In this example we had 13 films with (100) faces and wanted to find one with an ionisation energy of 4.92 eV, within 0.10 eV. We calculated the ionisation energy with LDA in CP2K 2026.2, one candidate at a time. Before these calculations, the crystal structures had been relaxed with PBE.

For each candidate, the band gap was available from earlier calculations, and we gathered these values into the table below.

```
candidate	crystal structure	film	band gap (eV)
YCrO3(100)	Pnma	11.2 Å	0.4
Ga2O3(100)	C2/m	18.2 Å	1.8
Al2Ga3P5(100)	I-4m2	7.8 Å	1.2
LaAlO3(100)	I4/mcm	10.8 Å	3.5
AlGa2P3(100)	Imm2	11.7 Å	1.1
Sn4PbSe5(100)	I4/mmm	8.6 Å	0.8
Al3Ga2As2P3(100)	Imm2	5.9 Å	0.4
Al2O3(100)	Pbcn	14.2 Å	4.0
Ga2In3As5(100)	I-4m2	8.5 Å	0.7
Mg5ZnO6(100)	C2/m	12.8 Å	3.0
ZrSO(100)	P4/nmm	14.4 Å	1.3
TiO2(100)	P4_2/mnm	11.6 Å	1.9
KLaTi2O6(100)	I-42m	11.1 Å	2.3
```

From earlier results we knew that, for films with (100) faces, the ionisation energy mostly rose with the band gap. So when we needed a higher ionisation energy, we looked at candidates with a larger band gap.

We started with ZrSO(100). Its ionisation energy was 6.26 eV.

Since the value was too high, the next candidate needed a smaller band gap. We took YCrO3(100) (0.4 eV), which gave 4.41 eV.

The last two results defined a straight line, which met the target at a band gap of about 0.6 eV. We chose Ga2In3As5(100) (0.7 eV) as the closest match and obtained 4.94 eV.

Its result fell within the tolerance of the target, and we ended the search after three runs.